### Finding the biaxial strain in the (001) plane at which MoSiC (I4mm) reaches a target strain normal to the plane

The aim is the biaxial strain in the (001) plane at which MoSiC (I4mm) has a strain normal to the plane of 1.0 %, to within 0.1 %. Calculations use PBEsol in the unnamed code. The choice is limited to -1.6, -0.8, +0.8 and +1.6 %, since calculations are possible at these settings and at no others.

First, -0.8 %: the run gives 0.5 %.
It is known that a crystal that is stretched in a plane usually gets thinner across it. Because the current value is too low, the next run used -1.6 % and obtained 1.0 %.
Since the result is within the tolerance, the search ends.